**Share of P replaced by As needed for the target lattice parameter a of Al2GaP3 (Imm2)**

Using PBE in the unnamed plane-wave code, we search for the share of P replaced by As at which the lattice parameter a of Al2GaP3 (Imm2) equals 3.9988 Å within 0.0080 Å. The available settings are limited to 0, 33.3, 66.7 and 100 %.

We start at 100 % and obtain 4.0571 Å.

Since the first run, at an extreme setting, came out too high, settings on only one side are left. Next: 33.3 %, giving 3.9483 Å.

A linear estimate from the last two runs puts the target near 64 %. We run at 66.7 %, the closest available setting, and get 4.0015 Å.

This is close enough to the target, and the search ends after three runs.